Which of 9 films with (010) faces has an ionisation energy of 5.9 eV, within 0.2 eV? The ionisation energy is calculated with HSE06 in the unnamed plane-wave code, one candidate at a time. Values of mean nearest-neighbour distance for the candidates, taken from earlier calculations:

\begin{tabular}{lrrr}
\hline
candidate & crystal structure & film & mean nearest-neighbour distance (Å) \\
\hline
MgSn2Pb2Se5(010) & Imm2 & 12.0 Å & 2.75 \\
Sc2TeS2(010) & Immm & 7.6 Å & 2.58 \\
MgVO3(010) & Cmcm & 20.3 Å & 1.81 \\
SrS3(010) & Aea2 & 4.0 Å & 2.30 \\
NbGaO4(010) & P2/c & 16.7 Å & 1.89 \\
BaMgF4(010) & Cmc2\_1 & 21.9 Å & 2.08 \\
La2SeNF(010) & C2/m & 8.1 Å & 2.40 \\
SrCa4O5(010) & C2/m & 3.4 Å & 2.16 \\
CdGeN2(010) & Pna2\_1 & 10.3 Å & 1.92 \\
\hline
\end{tabular}

The choice is guided by earlier results for films with (010) faces: where the mean nearest-neighbour distance is larger, the ionisation energy is mostly lower. For CdGeN2(010), the first candidate, the ionisation energy is 6.3 eV. Too high, hence a larger mean nearest-neighbour distance. BaMgF4(010), at 2.08 Å, gives 9.4 eV. With BaMgF4(010), the result moves away from the target despite its mean nearest-neighbour distance. The search proceeds. To bring the value down, MgSn2Pb2Se5(010) with a larger mean nearest-neighbour distance (2.75 Å) is calculated next: 4.5 eV. A straight line through the last two results puts the target at a mean nearest-neighbour distance of about 2.56 Å. Of those left, Sc2TeS2(010) comes nearest (2.58 Å) and gives 5.8 eV. The value falls inside the tolerance, so the search stops with this crystal.